Which of 10 crystals that contain hafnium had a shear modulus of 46.4 GPa, within 4.0 GPa? To find out, we calculated the shear modulus of one candidate at a time, using PBE in the unnamed plane-wave code. The following table shows the volume per atom for each candidate, taken from earlier calculations.

| candidate | structure | volume per atom (Å³) |
|---|---|---|
| HfAlWC | R3m | 15.02 |
| BaHfAl2O6 | P4/mmm | 10.69 |
| HfSi3O8 | P2/m | 9.18 |
| HfWSi2 | P-6m2 | 16.45 |
| Hf4SeS7 | R3m | 23.80 |
| Hf2AlCuO6 | R3 | 11.28 |
| HfMoCN | P-3m1 | 11.50 |
| MgHfAl2O6 | P4/mmm | 9.72 |
| HfZn2 | cubic Laves | 16.54 |
| HfGeO4 | I4_1md | 11.38 |

Our choice was guided by earlier results for crystals that contain hafnium. In those, a larger volume per atom had mostly come with a lower shear modulus.

We started with HfSi3O8. Its shear modulus was 157.6 GPa. We were above the target. Following the rule of thumb, we tried HfZn2, whose volume per atom of 16.54 Å³ is larger. The result was 58.0 GPa. This was too high, so next we chose a crystal with a larger volume per atom: Hf4SeS7, whose volume per atom is 23.80 Å³. It gave 28.7 GPa. This search did not find a crystal, and it is worth seeing why it stopped. The results so far, read through the search rule, placed the wanted volume per atom between 16.54 Å³ and 23.80 Å³, and no untried candidate lay in that range. The closest one was HfZn2, with 58.0 GPa. In total the search took three runs.